This problem asks for the biaxial strain in the (001) plane that brings the strain normal to the plane of Zn3Hg2Te5 (I-4m2) to -4.085 %, within 0.400 %. Each run is a PBEsol calculation in SIESTA. A run may be performed at each of the settings -3, -1.5, +1.5 and +3 %, but at no other setting.

Starting at -1.5 %, the calculation gives 2.000 %. With the value too high, the choice of the next setting follows from physics: a crystal that is stretched in a plane usually gets thinner across it. The run at +1.5 % gives -2.081 %. Drawing a straight line through the last two points puts the target near +3.0 %. The next run is therefore made at +3 %, the nearest available setting, and gives -4.188 %. The target is thus met within the tolerance, and the search concludes after three runs.